We looked for a crystal among 15 crystals of two elements whose band gap is 1.6 eV, with a tolerance of 0.2 eV. Each candidate was calculated in turn with LAK in VASP 6.6.1. The geometries were relaxed first, using r2SCAN, and then kept fixed for these calculations.

For every candidate the mean atomic mass is already known, and we list it here.

\begin{tabular}{lrr}
\hline
candidate & structure & mean atomic mass (u) \\
\hline
Si9C & I-4 & 26.5 \\
SiO2 & Fd-3m & 20.0 \\
ZrO2 & Pbcn & 41.1 \\
Mo3P & I-42m & 79.7 \\
LiCl & rock salt & 21.2 \\
Hf3B2 & P4/mbm & 111.4 \\
AlSb & wurtzite & 74.4 \\
BAs & zinc blende & 42.9 \\
Ta2O5 & I4/mmm & 63.1 \\
Ni3Sn & Fm-3m & 73.7 \\
Ni3S4 & Fd-3m & 43.5 \\
ZrSe2 & Pca2\_1 & 83.1 \\
AlN & wurtzite & 20.5 \\
GaW3 & Pm-3n & 155.3 \\
Pt2Si & P-62m & 139.4 \\
\hline
\end{tabular}

Earlier results for crystals of two elements show that those with a higher mean atomic mass mostly have a smaller band gap. We used this to guide which candidate to try.

1. The first candidate is Ni3S4, and its band gap comes out as 0.0 eV.
2. This is too low, so next we tried a crystal with a lower mean atomic mass: AlN, whose mean atomic mass is 20.5 u. It gives 5.4 eV.
3. A linear estimate based on the last two results gives a mean atomic mass of about 36.7 u. Of the remaining crystals, ZrO2 is closest at 41.1 u, and its result is 4.9 eV.
4. This is too high, so next we tried a crystal with a higher mean atomic mass: BAs, whose mean atomic mass is 42.9 u. It gives 1.7 eV.

Since this is within the tolerance of the target, we can stop here.